Calculations with PBE+D3(BJ) in VASP 6.6.1 were used to determine the strain along [1-100] under uniaxial stress at which Se (P3_221) attains a density of 5.386 g/cm³, within 0.008 g/cm³. Within this study, runs can be made at -4.5, -3, -1.5 and 0 % and at no other setting.

Starting from 0 %, we obtain 5.369 g/cm³. At this stage the result was too low. It is known that stretching a crystal usually lowers its density, so -3 % was chosen next, giving 5.449 g/cm³.

Between -3 % and 0 % the result crosses the target. At -1.5 %, the next run gives 5.410 g/cm³. No setting reached the target of 5.386 g/cm³. The neighbouring settings -1.5 % and 0 % bracket it, but neither result lies within the tolerance. The closest is 0 %, with 5.369 g/cm³, and linear interpolation between the two results places the target at about -0.6 %.